## Target estimated Vickers hardness in crystals of four elements

The question is which of 13 crystals of four elements reaches an estimated Vickers hardness of 4.40 GPa, with a tolerance of 0.20 GPa. Candidates are calculated individually with PET-OMAD-S in UPET.

The following values of the mean nearest-neighbour distance come from earlier calculations on the candidates.

| candidate | structure | mean nearest-neighbour distance (Å) |
|---|---|---|
| In8SbAs4P3 | R3m | 2.60 |
| GaInAsN | R3m | 2.24 |
| AlIn4AsP4 | R3m | 2.50 |
| AlIn2SbAs2 | I-4m2 | 2.60 |
| Al2BAs2P | Imm2 | 2.19 |
| AlIn4BAs6 | P3m1 | 2.47 |
| Ga4SbAs2P | P-42m | 2.44 |
| Al4SbAs2P | R3m | 2.45 |
| Al5SbAs3P | Cm | 2.44 |
| Si8Ge2SnC | C2 | 2.21 |
| AlGa4As2P3 | Cm | 2.38 |
| AlGaIn2As4 | P-42m | 2.51 |
| In4SbAsP2 | P-42m | 2.61 |

The candidates are crystals of four elements. For such crystals of four elements, earlier results link a larger mean nearest-neighbour distance with a lower estimated Vickers hardness in most cases. The choice relies on this link.

Starting with Ga4SbAs2P, the result is 5.64 GPa. To bring the value down, In8SbAs4P3 is calculated next, with a larger mean nearest-neighbour distance of 2.60 Å. It yields 3.94 GPa. Below target. Next is AlGaIn2As4, chosen for its smaller mean nearest-neighbour distance (2.51 Å), with the result 4.34 GPa. With this result the target of 4.40 GPa is met, and the search stops after three runs.